## The substitution energy of magnesium-doped crystals: locating a chosen value

Which of 12 magnesium-doped crystals has a substitution energy of −1.700 eV, within 0.090 eV? The substitution energy is calculated with LDA in CP2K 2026.2 for one candidate at a time.

For each candidate, earlier calculations give the distance to the site's neighbours shown in the table.

\begin{tabular}{lrrr}
\hline
candidate & crystal structure & defect & mean distance to neighbours (Å) \\
\hline
In2SnBi2 & C2/m & Mg-doped, cell of 30 atoms & 3.02 \\
Al2CdSe4 & I-4 & Mg-doped, cell of 35 atoms & 2.56 \\
Al6As5P & Pm & Mg-doped, cell of 24 atoms & 2.52 \\
AlIn2Sb2As & P3m1 & Mg-doped, +2\% biaxial strain in the (0001) plane, cell of 24 atoms & 2.73 \\
GaN & Cmc2\_1 & Mg-doped, +1.2\% biaxial strain in the (11-20) plane, cell of 32 atoms & 2.04 \\
MoSe2 & P6\_3/mmc & Mg-doped, cell of 24 atoms & 2.59 \\
Si5Sn3 & P3m1 & Mg-doped, cell of 32 atoms & 2.65 \\
GaIn2SbAs2 & P3m1 & Mg-doped, cell of 24 atoms & 2.60 \\
GeSb2Te2S2 & R3m & Mg-doped, cell of 28 atoms & 2.79 \\
ZnTe & wurtzite & Mg-doped, cell of 36 atoms & 2.74 \\
Ga3Sb2As & P3m1 & Mg-doped, cell of 24 atoms & 2.62 \\
Si5Sn & P3m1 & Mg-doped, cell of 24 atoms & 2.61 \\
\hline
\end{tabular}

For magnesium-doped crystals, earlier results indicate that the substitution energy is mostly lower where the distance to the site's neighbours is larger. The search uses this as a guide.

1. Calculated first, Mg-doped Ga3Sb2As gives −0.181 eV.
2. Since the result is too high, the next candidate has a larger distance to the site's neighbours. This is Mg-doped GeSb2Te2S2, at 2.79 Å, and it gives −1.713 eV.

Since this is within the tolerance of the target value, this crystal is the one that was looked for, found after two runs.